**Adjusting share of Hg replaced by Mg to reach a set entropy at 298 K in HgTe (zinc blende)**

For HgTe (zinc blende), the share of Hg replaced by Mg was sought at which the entropy at 298 K equalled 46.4 J/(K·mol of atoms) to within 0.8 J/(K·mol of atoms). The runs used r2SCAN in VASP 6.6.1. Calculations could be carried out only at 0, 25, 50, 75 and 100 %.

The search began at 75 %, which gave 41.7 J/(K·mol of atoms).

Being too low, the first result alone did not indicate which way to move. A second run at 25 % gave 50.1 J/(K·mol of atoms).

A straight line through the last two runs reached the target at about 47 %. The nearest setting available was 50 %, which gave 45.9 J/(K·mol of atoms).

The result lay close enough to the target of 46.4 J/(K·mol of atoms), so the search stopped here.